Calculations with r2SCAN in the unnamed plane-wave code were used to establish at which share of Co replaced by Hf the maximum atomic spin moment of Co (fcc) comes to 2.030 μB, with a tolerance of 0.002 μB. Calculations are available only at 0, 3.7, 6.25 and 12.5 %.

Starting at 0 % gave 1.927 μB. A value that was too low was obtained with the first run, which used an extreme setting. Settings on one side only are left to be tried. 6.25 % was run next and yielded 2.026 μB. The last step went in the right direction but not far enough, so the next run was made further on, at 12.5 %. It gave 2.037 μB. No setting meets the target. The target of 2.030 μB lies between the results for the neighbouring settings 6.25 % and 12.5 %, but neither is within the tolerance. The closest result, 2.026 μB, was obtained with 6.25 %. Linear interpolation between the two results reaches the target at about 8.5 %.